A crystal with a set elastic constant C33, chosen from crystals that contain nitrogen

The task is to find, among 15 crystals that contain nitrogen, a crystal whose elastic constant C33 lies within 20 GPa of 192 GPa. Candidates are calculated one after the other with PBEsol in CP2K. The table below collects the formation energy of the candidates, as found in earlier calculations.

```
candidate	structure	formation energy (eV/atom)
Zn2PbN2	P-3m1	0.277
YInN2	R-3m	-0.913
ScAlN2	P4/mmm	-1.626
YGaN2	P-4m2	-0.895
TiMo2N3	P-6m2	-1.055
GaInN2	P4/mmm	0.096
AlPN2	R3m	-0.371
InAlN2	P4/mmm	-0.349
WMoN2	P3m1	-0.342
AgPN2	I-42d	-0.156
KN3	R-3m	-0.219
Sn2SN	P4/mmm	0.306
CaTaNO2	P4/mmm	-2.491
CdGeSbN	P3m1	0.280
AlWN2	P3m1	-0.767
```

Since earlier results for crystals that contain nitrogen show that those with a higher formation energy mostly have a lower elastic constant C33, the formation energy of each candidate offered a guide to where its elastic constant C33 would lie.

The search starts with AgPN2, which gives an elastic constant C33 of 268 GPa. This is too high, so a crystal with a higher formation energy is next: GaInN2, whose formation energy is 0.096 eV/atom. It gives 301 GPa. Contrary to the rule of thumb, GaInN2 lies further from the target, which shows that the formation energy alone does not decide the result. The search goes on. With the value too high, a candidate with a higher formation energy follows. Sn2SN, whose formation energy is 0.306 eV/atom, gives 132 GPa. The last two results, joined by a straight line, point to a formation energy of about 0.231 eV/atom. Running Zn2PbN2 (0.277 eV/atom), the nearest remaining, gives 178 GPa. The search ends here, as this crystal is the one that was looked for.